Calculations with PBE+D3(BJ) in GPAW are used to find the biaxial strain in the (0001) plane at which the volume per atom of Al2O3 (R-3c) equals 8.774 Å³ to within 0.010 Å³. Within this work, runs are possible at -0.5, 0, +0.5 and +1 % and at no other settings.

Starting at -0.5 %, the calculation gives 8.613 Å³. It is known that stretching a crystal usually gives it more volume. With the present value too low, the next run therefore uses +0.5 %, which yields 8.742 Å³. The last step went the right way but not far enough, so the next run is at +1 %, further on. It gives 8.807 Å³. Neither of the adjacent settings +0.5 % and +1 % meets the tolerance, although the target of 8.774 Å³ lies between their results. The closest result belongs to +0.5 %, with 8.742 Å³. A linear estimate between the two puts the crossing at roughly +0.75 %.